At which pressure does the lattice parameter a of TiSi2 (Fddd) come to 4.736 Å, within 0.003 Å? This is determined with PBEsol in the unnamed code. The accessible settings are limited to 0, 2, 4 and 6 GPa.

We start at 0 GPa, which gives 4.758 Å.

As pressure usually shortens the lattice parameters and the result so far is too high, the search moves to 4 GPa, giving 4.717 Å.

A linear estimate from the last two runs puts the target at about 2.1 GPa. The nearest setting available is 2 GPa, which gives 4.737 Å.

This is within tolerance of the target, and the search ends.